## AlGaO3 (R32): adjusting biaxial strain in the (11-20) plane to reach a chosen volume per atom

At which biaxial strain in the (11-20) plane does the volume per atom of AlGaO3 (R32) come to 8.88 Å³, within 0.02 Å³? We answer this with PBEsol runs in VASP. The only settings we can calculate are -3.6, -2.4, -1.2 and 0 %.

First run at 0 %: 9.15 Å³. So far the value is too high, and stretching a crystal usually gives it more volume. This points to -1.2 % as the next setting. It gives 9.01 Å³.

We fit a straight line to the last two runs, which hits the target near -2.3 %. The run at -2.4 %, closest to that, gives 8.87 Å³. That is within the tolerance. The search takes three runs in total.